The aim is to find, among 11 crystals that contain lead, a crystal whose minimum direct gap is 3.320 eV to within 0.200 eV. Each candidate is calculated in turn with HSE06 using VASP. The crystal structures were relaxed beforehand with PBEsol. The table below gives the mean atomic mass of each candidate, which is already available.

| candidate | structure | mean atomic mass (u) |
|---|---|---|
| SnPb2Se3 | P-3m1 | 128 |
| Cs2CdPbI6 | Fm-3m | 135 |
| MgPbS2 | P3m1 | 74 |
| Hg4PbTe4Se | R3m | 160 |
| Zn3Pb2SeS4 | R3m | 82 |
| CaHfSnPbO6 | F-43m | 64 |
| LaTiAlPbO6 | F-43m | 52 |
| CdPbTe2 | P3m1 | 144 |
| Ge3PbSe4 | Cm | 93 |
| HfTi2Pb3O9 | Cm | 69 |
| TaPb2BiO6 | I4/m | 90 |

The choice of candidates is guided by earlier results for crystals that contain lead, in which a higher mean atomic mass has mostly gone together with a smaller minimum direct gap. Hg4PbTe4Se was calculated first and gives a minimum direct gap of 0.219 eV. That is too low, so the next candidate should have a mean atomic mass that is lower: Zn3Pb2SeS4, with 82 u. It gives 1.579 eV. The result is too low, so a crystal whose mean atomic mass is lower comes next. That is CaHfSnPbO6 (64 u), which gives 4.862 eV. The last two results, joined by a straight line, suggest a mean atomic mass of about 72 u. That makes MgPbS2 the next choice, with 74 u, and it returns 2.296 eV. A linear estimate from the last two results points to a mean atomic mass of roughly 70 u. The nearest remaining crystal is HfTi2Pb3O9 (69 u), and its result is 3.796 eV. Going by the results so far and the rule that guided the search, the crystal we want should have a mean atomic mass somewhere between 69 u and 74 u, but none of the candidates still untried falls in that range. The closest result came from HfTi2Pb3O9, at 3.796 eV, so this is where the search ends after five runs.